The question here: at what biaxial strain in the (100) plane does the density of TaWAs2 (Pmm2) reach 13.26 g/cm³, within 0.02 g/cm³? We answer it with r2SCAN calculations in the unnamed plane-wave code. Keep in mind that the runs are limited to -3.6, -2.4, -1.2 and 0 %.

A first run at -1.2 % comes out at 12.94 g/cm³. The current value is too low. From physics, stretching a crystal usually lowers its density, so the search moves on to -2.4 %. The result is 13.10 g/cm³. From a linear estimate, the target should lie near -3.6 %. The closest setting available is -3.6 %, giving 13.25 g/cm³. That meets the target, so we stop after three runs.